For NiPtSi (half-Heusler), the pressure giving a maximum zone-centre phonon frequency without LO shift of 318.3 cm⁻¹ within 3.0 cm⁻¹ is sought through PBE calculations in the unnamed plane-wave code. The accessible settings are limited to 0, 5, 10, 15 and 20 GPa.

A first calculation at 0 GPa returns 264.3 cm⁻¹. An initial calculation at the limit of the range gave a value below the target. Only settings in one direction are therefore left, and 5 GPa follows with 279.9 cm⁻¹. Linear estimation from the last two points suggests about 17.3 GPa, so 15 GPa is run next, yielding 306.1 cm⁻¹. From a straight line through the two latest results, the target lies near 19.7 GPa. We use 20 GPa, the closest setting, and obtain 318.0 cm⁻¹. This lies within the tolerance of the target, so the search ends after four runs.